We searched for the biaxial strain in the (110) plane that brings the density of Ba2ScGaO4F2 (I4/mmm) to 6.307 g/cm³ within 0.008 g/cm³, using LDA in VASP 6.6.1. We can run at -1, -0.5, 0, +0.5 and +1 % and at no other setting.

First result: 6.266 g/cm³, at 0 %. So far the result is too low, and stretching a crystal usually lowers its density. The search therefore moves to −1 %, with 6.343 g/cm³. A linear estimate from the last two runs puts the target at about −0.53 %, so we run the closest setting, −0.5 %, and get 6.304 g/cm³. That is within tolerance, so no further run is needed. The search took three runs.